Using PBEsol in the unnamed code, we determine at which biaxial strain in the (001) plane the strain normal to the plane of Hf4N3 (I4/mmm) comes to -0.284 %, within 0.060 %. Keep in mind that runs exist only for -1, -0.5, +0.5 and +1 %, so the answer must be one of these settings.

We begin at +1 %, where the calculation gives -0.616 %. The value so far is too low. Since a crystal that is stretched in a plane usually gets thinner across it, the next setting to try is -0.5 %, which gives 0.316 %. A linear estimate from the last two results puts the target near +0.47 %. We run the closest available setting, +0.5 %, and obtain -0.311 %. Since this lies within the tolerance, the search is finished.